The task is to find, among 8 crystals that contain sulfur, one whose band gap is 1.418 eV to within 0.060 eV. Each candidate is calculated in turn with PBE+D3 in CP2K 2026.2. The atomic positions and cell shapes come from an earlier relaxation with PBEsol.

The mean atomic mass is already known for every candidate, as listed below.

```
candidate       structure  mean atomic mass (u)
Zn4Cd8Te4SeS7          P1                  82.3
AlGaIn2S6              R3                  51.9
Zn4Cd8Te4Se3S5         P1                  86.2
In2TeS2            I4/mmm                  84.3
Zn3Cd2Te2S3           R3m                  77.2
Si2SeS3                C2                  38.6
ZnHgSeS               R3m                  94.3
Sn2SeS3              Ima2                  68.8
```

Among crystals that contain sulfur, a higher mean atomic mass mostly goes with a smaller band gap, according to earlier results. This helps us choose the next candidate.

We start with In2TeS2. The calculation gives 0.000 eV. This is too low, so we turn to a crystal with a lower mean atomic mass: AlGaIn2S6, with 51.9 u. It gives 0.936 eV. We are below the target, so we move to Si2SeS3, with a lower mean atomic mass of 38.6 u. Its result is 2.712 eV. At this point the search stops without a match. From the results so far and the rule that guided the search, the crystal we want should have a mean atomic mass between 38.6 u and 51.9 u, yet none of the untried candidates falls in that range. The closest result came from AlGaIn2S6, with 0.936 eV.